### Finding a given maximum zone-centre phonon frequency without LO shift within crystals of space group R-3m

This search looks for a maximum zone-centre phonon frequency without LO shift of 624.6 cm⁻¹, within 20.0 cm⁻¹, among 15 crystals of space group R-3m, calculating one candidate at a time with PET-MAD-S 1.6 in UPET 0.3.1.

From earlier calculations, the candidates have the following volumes per atom:

| candidate | volume per atom (Å³) |
|---|---|
| ScTiN2 | 10.35 |
| Zr2Hf3N5 | 11.85 |
| MgSn2As2 | 24.20 |
| ZrMoN2 | 11.05 |
| YGa4N5 | 10.39 |
| Pb5SeS4 | 27.31 |
| CaCN2 | 14.66 |
| NaLi4F5 | 8.84 |
| Ga13C2 | 19.48 |
| CdSn3S4 | 23.52 |
| SnPb6Te7 | 34.80 |
| NbGaS4 | 19.24 |
| Pb6As3P | 33.25 |
| CuAgCl2 | 18.61 |
| NaGaF4 | 11.10 |

In earlier results for crystals of space group R-3m, those with a larger volume per atom mostly have a lower maximum zone-centre phonon frequency without LO shift. The choice of candidate follows this trend.

1. The first run, on ZrMoN2, yields 530.1 cm⁻¹.
2. A smaller volume per atom should raise the result, so NaLi4F5 (8.84 Å³) follows and gives 612.9 cm⁻¹.

This is the crystal the search was looking for.